## Adjustment of biaxial strain in the (100) plane to reach a prescribed density for Ga2PN (Pm)

The biaxial strain in the (100) plane at which the density of Ga2PN (Pm) reaches 5.087 g/cm³ within 0.010 g/cm³ is sought. It is determined by PBEsol calculations with VASP 6.6.1. Runs are restricted to -2, -1, 0, +1 and +2 %, and no other settings can be used.

A first run is made at 0 %, giving 4.963 g/cm³. It is known that stretching a crystal usually lowers its density. With the current value too low, −1 % was therefore chosen next, and 5.022 g/cm³ was obtained.

The linear estimate based on the last two runs is −2.1 %. Taking the nearest available setting, −2 %, yields 5.086 g/cm³. With this, 5.087 g/cm³ is matched within the tolerance after three runs, and the search is closed.